Which of 12 nitrogen interstitials has a defect formation energy of 1.34 eV, to within 0.20 eV? The defect formation energy is obtained candidate by candidate from PBEsol calculations in Quantum ESPRESSO 7.5. Earlier calculations give the maximum shift of a host atom of each candidate, as listed in the following table.

\begin{tabular}{lrrr}
\hline
candidate & crystal structure & defect & max. shift of a host atom (Å) \\
\hline
Ge3N4 & P6\_3/m & N interstitial, cell of 29 atoms & 0.81 \\
Zr3N2 & R-3c & N interstitial, cell of 31 atoms & 0.11 \\
ZnGeN2 & P3m1 & N interstitial, cell of 37 atoms & 0.78 \\
ZrTiN2 & R-3m & N interstitial, cell of 29 atoms & 0.65 \\
BaSi & Cmcm & N interstitial, cell of 29 atoms & 0.36 \\
WMo2C3 & P-6m2 & N interstitial, cell of 25 atoms & 0.57 \\
Ag & fcc & N interstitial, cell of 28 atoms & 0.13 \\
AuPt & R-3m & N interstitial, cell of 33 atoms & 0.24 \\
PdPtSiGe & Pmn2\_1 & N interstitial, cell of 33 atoms & 0.59 \\
Rh & fcc & N interstitial, cell of 28 atoms & 0.10 \\
Au2P3 & C2/m & N interstitial, cell of 31 atoms & 0.47 \\
WMo3N4 & P-6m2 & N interstitial, cell of 33 atoms & 0.50 \\
\hline
\end{tabular}

For nitrogen interstitials, previous results show a higher defect formation energy in most cases where the maximum shift of a host atom is larger. This relation directs the search.

Calculated first, the N interstitial in BaSi has a defect formation energy of −1.03 eV. Since the result is too low, the N interstitial in PdPtSiGe is chosen next for its larger maximum shift of a host atom (0.59 Å). Its calculation yields 1.92 eV. Following a straight line through the two most recent results leads to a maximum shift of a host atom near 0.54 Å. The next candidate is therefore the N interstitial in WMo2C3, at 0.57 Å, giving 3.77 eV. Against the expected trend, the N interstitial in WMo2C3 gives a result further from the target. The maximum shift of a host atom is evidently not the only factor, and the search goes on. A result above the target calls for a crystal with a smaller maximum shift of a host atom. The next candidate, the N interstitial in Au2P3 (0.47 Å), gives 1.47 eV. With its result inside the tolerance, this crystal is the one sought, and no further candidates are examined.